The target is a volume per atom of 21.463 Å³ for ZrSi3O8 (Fmm2), within 0.050 Å³. The corresponding biaxial strain in the (100) plane is located by a sequence of rigid-ion Morse calculations in LAMMPS. Only the settings -1.5, 0, +1.5 and +3 % are accessible to the calculations.

The search begins at +3 %, where the value is 21.804 Å³. The current value is too high. It is known that stretching a crystal usually gives it more volume. The search therefore moves to 0 %, which yields 21.182 Å³. The straight line through the two most recent results meets the target at roughly +1.4 %. At +1.5 %, the nearest setting that can be used, the calculation gives 21.484 Å³. Since this is within the tolerance, the search terminates here, having required three runs.